Using the unnamed code with PBEsol, we determined which biaxial strain in the (100) plane brings the volume per atom of Ti2NbAl5Co4 (Pm) to 13.174 Å³, allowing a deviation of 0.020 Å³. Runs are available at -2.25, -1.5, -0.75 and 0 % and at no other settings.

The first run, at 0 %, gives 13.386 Å³. The current value is too high. As stretching a crystal usually gives it more volume, the appropriate next setting is −0.75 %, and this yields 13.278 Å³. A linear estimate based on the last two points places the target near −1.47 %. We therefore ran at −1.5 %, the closest setting available, and obtained 13.172 Å³. As this falls within the tolerance, the search stops, having taken three runs in total.